Selecting from crystals of two elements by band gap

The aim is to find, among 10 crystals of two elements, one with a band gap of 2.222 eV, within 0.070 eV. Candidates are calculated one after another with B3LYP in PySCF. The structures were relaxed with a different method, PBE+D3(BJ), before these calculations.

The mean atomic mass of every candidate is known beforehand:

```
candidate          mean atomic mass (u)
InTe (P6_3/mmc)                  121.21
GeS2 (P4_2/nmc)                   45.58
HfSe2 (CdI2 type)                112.14
InS (P6_3/mmc)                    73.44
GeS2 (I-42d)                      45.58
MoSe2 (P6_3/mmc)                  84.63
SnS2 (P4_2/nmc)                   60.94
SnS2 (CdI2 type)                  60.94
PbS2 (P4_2/nmc)                   90.44
SiS2 (P4_2/nmc)                   30.74
```

For crystals of two elements, earlier results show that the band gap is mostly smaller where the mean atomic mass is higher. This helps in choosing which candidate to try.

1. The search starts with MoSe2, which gives 1.711 eV.
2. Since the value is too low, InS is chosen next for its lower mean atomic mass, 73.44 u. It gives 1.907 eV.
3. That is too low, so the next candidate has a lower mean atomic mass: SnS2 (P4_2/nmc), with 60.94 u. It gives 2.264 eV.

That settles it: this is the crystal that was looked for.